At which pressure does the lattice parameter a of Zr3TiS8 (Amm2) come to 4.313 Å, within a tolerance of 0.002 Å? Calculations with optB88-vdW, carried out in SIESTA, are used to answer this. Runs were possible at 0, 1.5, 3 and 4.5 GPa only, and the discussion below is confined to these settings.

Beginning at 0 GPa, the first run returns 4.319 Å. At 3 GPa, the calculation gives 4.297 Å. This setting was selected because the preceding value was too high and because pressure usually shortens the lattice parameters. From the last two runs, a linear estimate gives about 0.8 GPa. Of the available settings, 1.5 GPa lies closest, and it yields 4.312 Å. As this value is within the tolerance of the target, the search is concluded, having required three runs in total.